## Finding the biaxial strain in the (100) plane that gives Nb4AlN5 (C2/m) the density I want

Which biaxial strain in the (100) plane brings the density of Nb4AlN5 (C2/m) to 7.56 g/cm³, within 0.01 g/cm³, can be answered with PBE calculations in the unnamed plane-wave code, and that is what was done here. We can run the calculation at -3, -2, -1 and 0 % and at no other setting.

The search begins at 0 %, which gives 7.48 g/cm³. The value so far is too low, and since stretching a crystal usually lowers its density, the next setting to try is −2 %, which gives 7.63 g/cm³.

From a straight line through the last two runs, the target should be met at around −1.1 %. The closest setting is −1 %, and it gives 7.56 g/cm³. That is within the tolerance of the target, so the search stops here.